The task is to find the pressure at which the lattice parameter b of Au2P3 (C2/m) reaches 14.45 Å, within 0.01 Å. This is determined by calculations with PBE in VASP. Only the settings 0, 1.5, 3, 4.5 and 6 GPa can be run.

A first calculation at 1.5 GPa yields 14.52 Å. So far the value is too high. It is known that pressure usually shortens the lattice parameters. The next setting is therefore 3 GPa, which gives 14.49 Å. A straight line through the last two points meets the target at about 5.0 GPa, so the next run is at 4.5 GPa, the nearest available setting. It gives 14.45 Å. This is within the tolerance, and the search ends.